At which biaxial strain in the (001) plane does the band gap of MgO (rock salt) come to 4.180 eV, to within 0.020 eV? This is answered here by PBE calculations using Quantum ESPRESSO 7.5. Runs are limited to the following settings: -1.2, 0, +1.2 and +2.4 %.

The search is begun at 0 %, where 4.512 eV is found. Too high a value is obtained, and with one run alone the direction cannot be judged. A second run at -1.2 % gives 4.636 eV. On a straight line through the last two results the target lies near +3.2 %. This is approximated by +2.4 %, which gives 4.170 eV. With this result inside the tolerance, the search is complete after three runs.